**Search among crystals of space group P2/m that contain platinum for a given mean nearest-neighbour distance**

Problem: which of 9 crystals of space group P2/m that contain platinum has a mean nearest-neighbour distance of 2.4917 Å, within 0.0050 Å? The mean nearest-neighbour distance is calculated with EAM in LAMMPS, one candidate at a time. The mean atomic mass is already known for each candidate and is listed below.

| candidate | mean atomic mass (u) |
|---|---|
| FeNiPdPt | 104.0 |
| Co4NiCu2Pt | 77.1 |
| Fe4Ni5Pt | 71.2 |
| Co4Ni8PdPt | 71.9 |
| CoCuPt2 | 128.2 |
| CoNi2Pt3 | 126.9 |
| Fe3CoPt8 | 148.9 |
| Co2CuPt | 94.1 |
| Ni2Pt | 104.2 |

In earlier results for crystals of space group P2/m that contain platinum, the mean atomic mass and the mean nearest-neighbour distance mostly rise together: a higher mean atomic mass, a larger mean nearest-neighbour distance. This trend guides the search among the candidates.

Fe3CoPt8 is calculated first and gives 2.6357 Å.

Too high, so a lower mean atomic mass is chosen: Co4NiCu2Pt, at 77.1 u. Result: 2.5112 Å.

Since the value exceeds the target, we move to a lower mean atomic mass and take Fe4Ni5Pt, whose mean atomic mass is 71.2 u. The result is 2.4886 Å.

The tolerance is met, and the search ends with this crystal.